Tuning the mean nearest-neighbour distance of Hg3AsSe4I (P6_3mc) by pressure

Calculations with PET-MAD-S 1.6+D3(BJ), done in UPET 0.3.1, are used to find the pressure at which the mean nearest-neighbour distance of Hg3AsSe4I (P6_3mc) comes to 2.5570 Å, within a tolerance of 0.0020 Å. For reference, the available settings are 0, 1.5, 3 and 4.5 GPa, and no others.

The first run, at 0 GPa, gives 2.5809 Å. So far the result is too high, and pressure usually brings the atoms closer together. The search therefore continues with 1.5 GPa, and the value becomes 2.5684 Å.

A straight line through the last two runs reaches the target at about 2.9 GPa. The nearest available setting is 3 GPa, which gives 2.5574 Å. With this, the target of 2.5570 Å is reached within the tolerance, and no further runs are needed.